The aim here is to identify, among 11 crystals that contain tin, a crystal whose formation energy equals −2.518 eV/atom within 0.100 eV/atom. Candidates are calculated one after another with PW91 in SIESTA.

The candidates, together with their volumes per atom from earlier calculations, are listed below.

```
candidate     structure  volume per atom (Å³)
SrCaSn2O6        P4/mmm                 13.91
Ge5Sn7             P3m1                 31.73
BaSn2P2          I4/mmm                 28.91
Si9Sn             I-4m2                 22.09
Sr2ZrSnO6        P4/mmm                 14.35
Ag2AuSn            Pmm2                 19.63
HfSnO4           I4_1/a                 11.74
Sr2TiSnO6          Pmm2                 13.26
SnC           rock salt                 14.53
ZnCu2SnSe2S2         C2                 22.26
Rb2SnF6           P-3m1                 17.97
```

Among crystals that contain tin, a larger volume per atom has in earlier results mostly gone together with a higher formation energy. The search draws on this tendency. The search begins with Ge5Sn7, whose formation energy is calculated to be 0.077 eV/atom. The result lies above the target. A candidate with a smaller volume per atom is therefore selected, namely Ag2AuSn, at 19.63 Å³, and its calculation yields −0.048 eV/atom. This result is too high, so a crystal with a smaller volume per atom is taken next: HfSnO4, with a volume per atom of 11.74 Å³. It gives −2.493 eV/atom. This crystal is therefore the one sought, and the search ends.